# Tuning the biaxial strain in the (100) plane to reach a chosen mean nearest-neighbour distance for ScBiO3 (Cc)

The exercise asked at which biaxial strain in the (100) plane the mean nearest-neighbour distance of ScBiO3 (Cc) reached 2.094 Å, within 0.001 Å. Calculations with PBEsol in VASP were used to answer it. Runs could be carried out only at -3.6, -2.4, -1.2 and 0 %, so the search was restricted to these settings.

The first run, at 0 %, gave 2.106 Å. The result so far was too high. Since stretching a crystal usually moves its atoms apart, the next run used −1.2 %, which gave 2.100 Å. Treating the last two results as lying on a straight line gave an estimate of about −2.4 %, so the next run was made at −2.4 %, yielding 2.094 Å. The value was within the tolerance of the target, which ended the search.